Question: at which share of C replaced by N does the density of HfC (rock salt) reach 13.4 g/cm³, within 0.1 g/cm³? We answer this with SevenNet-0 calculations in SevenNet 0.13.0. Runs are only possible at 0, 25, 50, 75 and 100 %.

The first run, at 50 %, gives 13.1 g/cm³. This is too low. One run does not show which way to go, so we try 0 % next. It gives 12.6 g/cm³. A straight line through the last two points hits the target near 80 %. Running at 75 %, the closest setting, gives 13.4 g/cm³. At 75 %, the result of 13.4 g/cm³ is close enough to 13.4 g/cm³. We stop here after three runs.

Here is the full list of runs. The order is the order in which they were made.

| share replaced (%) | density (g/cm³) |
|---|---|
| 50 | 13.1 |
| 0 | 12.6 |
| 75 | 13.4 |